The longitudinal speed of sound of 8 crystals that contain tin is calculated one candidate at a time, with SevenNet-l3i5 in SevenNet 0.13.0, until one comes within 0.10 km/s of 5.58 km/s. The candidates and their mean nearest-neighbour distances, taken from earlier calculations, are as follows.

| candidate | mean nearest-neighbour distance (Å) |
|---|---|
| Cu5AuSn2 (Pmm2) | 2.67 |
| Mg2GeSnSe6 (R3) | 2.63 |
| SnS (rock salt) | 2.92 |
| Li2SnTeO6 (R3) | 1.97 |
| In2SnTe (I-42d) | 2.89 |
| TiSnPb2O6 (P4/mmm) | 2.16 |
| Si4Ge3SnC2 (Cm) | 2.07 |
| TiMn2SnO6 (R3) | 2.02 |

The choice was guided by a trend found in earlier results for crystals that contain tin: where the mean nearest-neighbour distance is larger, the longitudinal speed of sound is mostly lower. For the first candidate, In2SnTe, the longitudinal speed of sound comes out as 2.75 km/s. Since the result is too low, Si4Ge3SnC2 is chosen next for its smaller mean nearest-neighbour distance of 2.07 Å. Its calculated value is 5.62 km/s. This crystal is therefore the one sought.